The aim is to identify, among 11 crystals that contain manganese, a crystal whose Fermi velocity is 2.878 ×10⁵ m/s within 0.100 ×10⁵ m/s. Calculations with revPBE in SIESTA are performed on one candidate at a time. The atomic positions and cell shapes were taken from earlier relaxations carried out with PBEsol.

The candidates and their known values of the mean atomic mass are presented in the following table.

| candidate | structure | mean atomic mass (u) |
|---|---|---|
| MnNiRhSn | F-43m | 83.81 |
| MnWC2 | Amm2 | 65.70 |
| Mn2PdPt | Pmmm | 102.84 |
| Mn2ZnAl | P4/mmm | 50.56 |
| MnPd | CsCl type | 80.68 |
| MnCoNiGe | F-43m | 61.30 |
| MnNi2Sn | Heusler | 72.76 |
| MnCoNiPd | Pmm2 | 69.75 |
| MnIrSb | half-Heusler | 122.97 |
| MnFe3 | P4/mmm | 55.62 |
| MnNiRhGe | F-43m | 72.29 |

In crystals that contain manganese, a higher mean atomic mass has usually been associated with a higher Fermi velocity. This observation, limited to crystals that contain manganese, guides the order in which candidates are examined. Starting with MnFe3, the calculated Fermi velocity amounts to 2.580 ×10⁵ m/s. Since the value falls short of the target, the search turns to a crystal with a higher mean atomic mass, namely MnCoNiGe (61.30 u). The result is 2.945 ×10⁵ m/s. The value lies within the tolerance of the target, and the crystal sought has been identified after two runs.